Out of 14 crystals of three elements, we want the one with an effective electron mass of 0.517 mₑ within 0.060 mₑ. The effective electron mass comes from PBEsol calculations in VASP 6.6.1, done candidate by candidate.

Earlier calculations give the minimum direct gap for each candidate, as listed below.

```
candidate  structure  minimum direct gap (eV)
Zn2Ga2O5    P6_3/mmc                     1.11
Zr3SiO8         Amm2                     3.52
Al2PbS4         Cccm                     2.59
Be3PbO4        P-62c                     3.37
B3Sb2P          P3m1                     0.94
LiBiSe2         R-3m                     0.90
YScN2           P3m1                     1.86
NaCO2         P2_1/c                     3.39
Na2HgI4          I-4                     2.23
Li2CuCl3       P-3m1                     2.46
InSbSe3           Cc                     1.03
SiC2N4         Pn-3m                     4.23
Ga2CdSe4         I-4                     1.36
CaBe2N2        P-3m1                     2.84
```

A useful guide for crystals of three elements: in earlier results, a larger minimum direct gap mostly came with a larger effective electron mass. We choose candidates with this in mind.

Our first calculation is for Li2CuCl3: 0.415 mₑ. Too low. The next candidate is Al2PbS4, with a larger minimum direct gap of 2.59 eV, and it gives 0.505 mₑ. This is close enough to the target of 0.517 mₑ, and the search ends with this crystal after two runs.